The question addressed is which of 11 crystals of space group P3m1 reaches a band gap of 1.98 eV, within 0.10 eV. The band gap is obtained candidate by candidate from HSE06@PBE calculations in GPAW 26.7.0. All structures were first relaxed using PBEsol, and the present calculations were performed on these relaxed structures.

The mean atomic mass of each candidate is already known and is listed below.

```
candidate    mean atomic mass (u)
Zn5Cd3S8                       58
Zn6SeS5                        53
YInO3                          50
BeCd2Te2Se                     95
Mg2Zn3CdSe6                    69
Ba3SrTaNbO9                    61
GaBPN                          31
Si7GeC8                        23
K3Br2Cl                        52
MgHgSe2                        96
AlGaB2N4                       22
```

Among crystals of space group P3m1, a higher mean atomic mass has in earlier results mostly gone with a smaller band gap, and the selection is guided accordingly. The search begins with Zn6SeS5, which gives 2.74 eV. Since the result is too high, the search moves to a higher mean atomic mass. The candidate Mg2Zn3CdSe6, whose mean atomic mass is 69 u, gives 2.04 eV. It is thus the crystal that was sought, and the search ends here.